# Searching crystals of three elements for a target density of states near the Fermi level

The question is which of 9 crystals of three elements has a density of states near the Fermi level of 0.45 states/eV per atom. A tolerance of 0.01 states/eV per atom is allowed. Each candidate is calculated one at a time with PBE in CP2K. A separate relaxation with r2SCAN+rVV10 gave the crystal structures. We already know the mean atomic mass of every candidate. The table lists these values.

```
candidate,structure,mean atomic mass (u)
PtWTe4,P2/m,148
TaMoTe4,P2/m,131
PtWSe4,P2/m,116
ZrTaTe4,P2/m,130
TaPtTe4,P2/m,148
NbWSe4,P-6m2,99
PtWS4,P2/m,85
ZnGeSe2,P4mm,74
TaSnTe4,P2/m,135
```

We limit the rule to crystals of three elements. For these, earlier results show that a higher mean atomic mass mostly means a higher density of states near the Fermi level. The next candidate is chosen accordingly.

We start with ZrTaTe4. The result is 0.53 states/eV per atom. The value is too high. We choose PtWSe4, whose mean atomic mass is lower, at 116 u. It returns 0.51 states/eV per atom. The linear estimate from the last two results is a mean atomic mass of about 74 u. The closest remaining candidate is ZnGeSe2, with 74 u. Its result is 0.22 states/eV per atom. A straight line through the last two results puts the target at a mean atomic mass of about 107 u. Among those left, NbWSe4 comes nearest, at 99 u. It gives 0.45 states/eV per atom. That is the crystal we wanted. The search took four runs.